At which pressure does the volume per atom of AlFe3 (Fm-3m) come to 11.36 Å³, within 0.03 Å³? The search answers this with WC calculations in GPAW. Calculations are available only at 0, 2.5, 5 and 10 GPa.

A first calculation at 0 GPa yields 11.50 Å³. A result that is too high calls for a change of setting. The change is chosen because pressure lowers the volume per atom. 5 GPa is taken next. It yields 11.20 Å³.

The last two runs define a straight line. It meets the target at about 2.3 GPa. The next run is at 2.5 GPa, the nearest available setting, and gives 11.35 Å³. This is within the tolerance. The search ends here.